**Search over pressure for the target volume per atom of BaCl2 (fluorite)**

The question is which pressure gives BaCl2 (fluorite) a volume per atom of 28.260 Å³, within 0.200 Å³. It was answered by calculations with LDA in ABINIT 10.8.3. Bear in mind that we can only look at 0, 2, 4 and 6 GPa, since those are the settings for which runs can be done here.

A first calculation at 0 GPa yields 30.343 Å³. The value so far is too high. Since pressure lowers the volume per atom, the next setting to try is 2 GPa, which gives 28.965 Å³. The last step went the right way but not far enough, so the next run is at 4 GPa, further on. It gives 27.864 Å³. The search ends without a match. Settings 2 GPa and 4 GPa sit next to each other and bracket the target of 28.260 Å³, yet both miss it by more than the tolerance. Of the two, 4 GPa comes closest at 27.864 Å³, and linear interpolation puts the target at roughly 3.3 GPa.